Target effective electron mass for ZrSi2GeO8 (P2/m): a scan over biaxial strain in the (100) plane

This search looks for the biaxial strain in the (100) plane that brings the effective electron mass of ZrSi2GeO8 (P2/m) to 0.798 mₑ. A deviation of up to 0.006 mₑ is accepted. All runs use r2SCAN in VASP 6.6.1. Structural relaxation was done separately, using PBE. Calculations could be carried out at -2, -1, 0, +1 and +2 % and at no other settings.

At 0 %, the calculation yields 0.740 mₑ. The value falls short of the target. A second run at +1 % is needed to find the direction. It yields 0.707 mₑ. A linear estimate from the last two points puts the target near −1.8 %. We run at −2 %, the closest setting available. The result is 0.800 mₑ. The result falls within the tolerance. In total, the search took three runs.

For reference, every run from this screening is given below. The rows follow the order of execution.

\begin{tabular}{lr}
\hline
strain (\%) & electron mass (mₑ) \\
\hline
0 & 0.740 \\
1 & 0.707 \\
-2 & 0.800 \\
\hline
\end{tabular}